### Searching crystals that contain gallium for a target density

Target: a density of 5.29 g/cm³, within 0.06 g/cm³, among 9 crystals that contain gallium. Candidates were calculated one by one with PBE in VASP 6.6.1.

The candidates with their known mean atomic mass:

\begin{tabular}{lrr}
\hline
candidate & structure & mean atomic mass (u) \\
\hline
GaCo4 & F-43m & 61 \\
CsGaH4 & Pnma & 34 \\
GaB2As3 & Cmc2\_1 & 53 \\
YGaF4 & P6/mmm & 39 \\
GaTlSe3 & cubic perovskite & 102 \\
GaSnH3 & P4/mmm & 38 \\
GaSb3 & P3m1 & 109 \\
AlGa2Sb3 & P-6m2 & 89 \\
ScGa2N3 & P-3m1 & 38 \\
\hline
\end{tabular}

For crystals that contain gallium, earlier results show that a higher mean atomic mass mostly goes with a higher density. The choice of candidate follows this.

1. The search starts with AlGa2Sb3, giving 6.07 g/cm³.
2. The result is above the target, so we moved to GaCo4, whose mean atomic mass is lower at 61 u. It gives 6.96 g/cm³.
3. The rule of thumb fails for GaCo4, whose result moved away from the target. Clearly the mean atomic mass is not the whole story, and the search continues. Since the value exceeds the target, CsGaH4 was taken next because of its lower mean atomic mass of 34 u. The result is 2.72 g/cm³.
4. A straight line through the last two results puts the target at a mean atomic mass of about 50 u. Of those left, GaB2As3 comes nearest (53 u), and it gives 5.25 g/cm³.

That identifies the crystal sought, and no further candidates are needed.